The aim is a crystal with a volume per atom of 7.258 Å³, within 0.700 Å³, chosen from 11 crystals of space group C2/m. Candidates are calculated one by one with r2SCAN+D3(BJ) in the unnamed code. The table below lists the mean atomic mass of each candidate, which is already known.

| candidate | mean atomic mass (u) |
|---|---|
| GaS | 51 |
| MgZnH4O4 | 16 |
| TiW2SnS8 | 66 |
| Sc2Se3 | 65 |
| Sc4In3N7 | 44 |
| ZrHf2Te2S4 | 92 |
| Ba3MoO6 | 60 |
| ScAlN2 | 25 |
| Si3CO8 | 19 |
| LiAsBr4 | 67 |
| BiAsTe3 | 133 |

Within crystals of space group C2/m, earlier results point to a trend: the mean atomic mass and the volume per atom mostly increase together. I choose the next candidate with this in mind.

I start with BiAsTe3, whose volume per atom comes out at 32.009 Å³. That is too high, so I turn to a crystal with a lower mean atomic mass: Sc4In3N7, at 44 u. It gives 11.784 Å³. A linear estimate from the last two runs gives a mean atomic mass of about 24 u. The closest candidate still available is ScAlN2, at 25 u, and it comes out at 9.798 Å³. Since the value lies above the target, I choose a crystal with a lower mean atomic mass. This is MgZnH4O4 (16 u), which gives 7.860 Å³. That meets the target 7.258 Å³ within the tolerance, so the search ends with this crystal.